### Density of states near the Fermi level of AlRu (CsCl type) as a function of share of Al replaced by Ti

At which share of Al replaced by Ti does AlRu (CsCl type) reach a density of states near the Fermi level of 0.44 states/eV per atom, within 0.02 states/eV per atom? This is determined by calculations with LDA in FLEUR. Structure relaxation was carried out with PBEsol prior to the calculations reported here. No runs are provided outside the set 0, 33.3, 66.7 and 100 %.

At 0 %, the first calculation yields 0.73 states/eV per atom. Result of the first run, at an extreme setting: too high. Settings on one side are therefore excluded, and 33.3 % is run next. It gives 0.60 states/eV per atom. A straight line through the last two runs reaches the target at about 74 %. The nearest available setting is 66.7 %, which gives 0.45 states/eV per atom. This value meets the target within the tolerance, and the search is finished after three runs.